### Screening crystals of space group R3 that contain oxygen for a target band gap

I have 10 crystals of space group R3 that contain oxygen to choose from, and I want one with a band gap of 4.20 eV within 0.20 eV. I compute the band gap for one candidate at a time, with PBE in SIESTA. Earlier calculations already provide the formation energy of each candidate. I list these values here.

```
candidate,formation energy (eV/atom)
ZrHfCd2O6,-2.5049
Sc3GaO6,-3.1160
Mg2TiGeO6,-2.5289
TiNbMn2O6,-2.3301
TiIn3O6,-1.8745
LaYAlGaO6,-3.0200
TiVMn2O6,-2.3205
TiTaMn2O6,-2.3683
LiNbWO6,-2.4171
LiTaO3,-2.7131
```

Earlier results for crystals of space group R3 that contain oxygen indicate that the band gap tends to be smaller when the formation energy is higher, so I chose candidates with this in mind. Starting with TiNbMn2O6, I get 0.00 eV for the band gap. The value is below the target. I therefore chose Sc3GaO6, with its lower formation energy of −3.1160 eV/atom, and got 4.19 eV. I therefore ended the search here, since this is the crystal I set out to find.